Which of 13 crystals that contain selenium has a minimum direct gap of 3.343 eV, within 0.090 eV? We calculate the minimum direct gap one candidate at a time with G0W0@LDA in ABINIT 10.8.3. We take the crystal structures from an earlier relaxation with PBEsol. Each candidate comes with a known mean atomic mass, listed below.

```
candidate      structure  mean atomic mass (u)
ZnCd2Se3            P3m1                    88
BeCd2Se3            P3m1                    78
Zn3SeS2             P3m1                    57
TiPbSeO2            P4mm                    73
BaZrSeO2          P4/mmm                    68
BeSe           NiAs type                    44
SrZrSeO2          P4/mmm                    58
Zn2BeSeS2           P3m1                    47
CaZrSeO2          P4/mmm                    48
Mg3Te2Se            P3m1                    68
Cs2HgSe          Heusler                   136
MgCd2Te2Se          P3m1                    97
Li2Se       antifluorite                    31
```

To choose candidates, we use a trend from earlier results: among crystals that contain selenium, a higher mean atomic mass mostly comes with a smaller minimum direct gap.

1. We start with BaZrSeO2, which gives 2.951 eV.
2. The value lies below the target, so the next candidate has a lower mean atomic mass: SrZrSeO2 at 58 u, giving 3.404 eV.

That matches the target 3.343 eV within the tolerance, and the search stops at this crystal after two runs.